At which share of Sn replaced by Zr does the volume per atom of SnO2 (rutile) reach 12.9 Å³, within 0.1 Å³? Calculations with r2SCAN in VASP 6.6.1 answer this. Values are available at 0, 25, 50, 75 and 100 %. Other settings have no entries.

First run: at 75 %, 12.7 Å³. This is below the target, and the direction is not yet known. The next run is at 25 % and gives 12.4 Å³. The last step led away from the target. We turn back and run at 100 %. This gives 12.9 Å³. That is within the tolerance. In total the search took three runs.

All runs from this search are listed below in the order they were made.

\begin{tabular}{lr}
\hline
share replaced (\%) & volume per atom (Å³) \\
\hline
75 & 12.7 \\
25 & 12.4 \\
100 & 12.9 \\
\hline
\end{tabular}